Finding the biaxial strain in the (001) plane that gives a target density for GeSnSeS (Pm)

The aim is the biaxial strain in the (001) plane at which GeSnSeS (Pm) has a density of 5.119 g/cm³ (tolerance 0.010 g/cm³). Runs were done with rev-vdW-DF2 in VASP 6.6.1. There are no runs outside -2, -1, 0, +1 and +2 %, so intermediate settings cannot be checked.

The initial calculation at 0 % gives 5.186 g/cm³. Current result: too high. Stretching a crystal usually lowers its density, so the correction points one way, and +1 % is the next run. It gives 5.114 g/cm³. That is within the tolerance of the target, so the search stops here after two runs.